The aim was to find the biaxial strain in the (0001) plane for which Hf5CN4 (R-3m) has a volume per atom of 11.43 Å³, to a tolerance of 0.02 Å³. Calculations were carried out with LDA in Quantum ESPRESSO. Runs are available at -1.5, -0.75, 0, +0.75 and +1.5 % and at no other settings.

The first run was performed at 0 % and gave 11.31 Å³.

The current result was too low, and given that stretching a crystal usually gives it more volume, the appropriate next setting was +0.75 %. This run returned 11.42 Å³.

With this value inside the tolerance, the search was concluded.